## Searching crystals of two elements for a wanted bulk modulus

The question was which of 10 crystals of two elements had a bulk modulus of 23 GPa, within 2 GPa. We calculated the bulk modulus one candidate at a time, with PET-OMAD-S+D3(BJ) in UPET. The formation energy of every candidate was already known from earlier calculations. Here they are.

| candidate | structure | formation energy (eV/atom) |
|---|---|---|
| InAs | wurtzite | -0.12 |
| InN | wurtzite | -0.07 |
| InP | wurtzite | -0.15 |
| LiBr | wurtzite | -1.74 |
| InSb | wurtzite | 0.01 |
| BaCl2 | CdI2 type | -2.58 |
| LiBr | rock salt | -1.80 |
| BeCl2 | Ibam | -1.50 |
| Sn3N4 | I-43d | 0.10 |
| CuCl | zinc blende | -0.38 |

We relied on a trend seen in crystals of two elements. Where the formation energy was higher, the bulk modulus was mostly higher too. The next candidate was picked on that basis.

A first calculation on BaCl2 gave a bulk modulus of 18 GPa.

The value fell short, so we moved to a higher formation energy. LiBr (wurtzite), at -1.74 eV/atom, gave 23 GPa.

That was within the tolerance, so this crystal was the one sought. No more crystals were tried.